The question was which of 11 crystals that contain aluminium came to a band gap of 4.64 eV, within 0.10 eV. Candidates were calculated one after the other with SCAN in VASP 6.6.1. Structures used here came from an earlier relaxation with PBEsol. Candidates, with their mean atomic mass already known:

```
candidate,mean atomic mass (u)
SrTiAl2O6 (P4/mmm),28.54
AlGaS3 (Cm),38.58
Al3CoCu (P3m1),40.69
AlGaAg2O4 (P-3m1),47.06
Al3CuIr (P3m1),67.34
ScAlO3 (Cm),23.99
AlAg2Sn (P-6m2),90.36
YAlGaN3 (Cm),37.94
Sc3AlN4 (P2_1/m),27.23
Al4CoNi2Cu (Pmmm),43.47
AlGa3In2Sb6 (P31m),99.70
```

The next candidate was chosen using earlier results for crystals that contain aluminium, in which a higher mean atomic mass mostly came with a smaller band gap.

Run 1 was on AlAg2Sn. The band gap came to 0.00 eV. To bring the value up toward the target, a lower mean atomic mass was tried: ScAlO3, at 23.99 u, which gave 4.58 eV. Its result lay within the tolerance, so this was the crystal looked for. The search ended after two runs.